# Picking from crystals of space group P3m1 by Young's modulus

Target Young's modulus: 250.6 GPa, within 5.0 GPa. Candidates: 10 crystals of space group P3m1. Calculated one by one, PBE, the unnamed code.

Earlier calculations give the volume per atom of each candidate. They are listed below.

| candidate | volume per atom (Å³) |
|---|---|
| MgCd3O4 | 15.7 |
| In4SbP3 | 28.8 |
| AlGa2As2P | 22.7 |
| Hg6TeSe5 | 31.7 |
| Zn3TeS2 | 23.1 |
| Al3GaIn2As6 | 25.5 |
| Mg6TeSe4S | 27.4 |
| ZrSnC2 | 16.5 |
| Si3SnC2 | 16.0 |
| TiSi5C6 | 10.9 |

Earlier results on crystals of space group P3m1: as the volume per atom rises, the Young's modulus mostly falls. A larger volume per atom usually means a lower Young's modulus. This guides which candidate to try.

First calculation, Hg6TeSe5: 35.1 GPa. This is below the target, so a crystal with a smaller volume per atom is next: TiSi5C6, with 10.9 Å³. It gives 252.2 GPa. That matches the target of 250.6 GPa. This is the crystal we looked for.